We look for the strain along [1-100] under uniaxial stress that brings the volume per atom of MoN2 (P6_3/mmc) to 9.40 Å³, within 0.01 Å³, using PBEsol calculations in VASP 6.6.1. Each candidate setting must come from this list: 0, +0.8, +1.6 and +2.4 %.

Starting at 0 %, we get 9.31 Å³. The current value is too low. It is known that stretching a crystal usually gives it more volume, so the search shifts to +0.8 % and finds 9.35 Å³.

A straight line through the last two runs reaches the target at about +1.80 %. The nearest available setting is +1.6 %, and it gives 9.40 Å³. At +1.6 %, the result of 9.40 Å³ lies within the tolerance, and the search ends after three runs.

For reference, the table gathers all of these runs in the order they happened.

| strain (%) | volume per atom (Å³) |
|---|---|
| 0 | 9.31 |
| 0.8 | 9.35 |
| 1.6 | 9.40 |